Strain along a shortest lattice vector under uniaxial stress needed for a target minimum direct gap of Bi2Sb2Te5Se (single layer)

Aim: find the strain along a shortest lattice vector under uniaxial stress at which the minimum direct gap of Bi2Sb2Te5Se (single layer) reaches 0.90 eV, within 0.01 eV. Calculations with WC in FLEUR answer this. The structures used here come from a relaxation with PBEsol. That step came first. The available settings are 0, +0.75, +1.5 and +3 %. No other setting can be run.

First run at 0 %. Result: 0.97 eV. Run 1 was at an end of the available range. The value was too high. The search continues on the one remaining side. Setting +0.75 % gives 0.94 eV.

The last two runs define a straight line. It meets the target near +1.75 %. The closest setting is +1.5 %, which gives 0.90 eV. The target 0.90 eV is met within the tolerance. The search ends here.